### The biaxial strain in the (0001) plane at which RbLaS2 (R-3m) reaches a given mean nearest-neighbour distance

At what biaxial strain in the (0001) plane does the mean nearest-neighbour distance of RbLaS2 (R-3m) come to 3.0228 Å, within 0.0020 Å? This is answered by calculations with WC, carried out in GPAW. Calculations exist at -2, -1, 0, +1 and +2 %. Settings in between were not run.

The search starts at 0 %, where the result is 3.0022 Å. The current value is too low, and stretching a crystal usually moves its atoms apart. The search therefore moves to +1 %, which gives 3.0128 Å. The last two runs define a straight line that meets the target at about +1.9 %. The nearest setting available is +2 %, where the calculation gives 3.0236 Å. This is within the tolerance, and the search ends after three runs.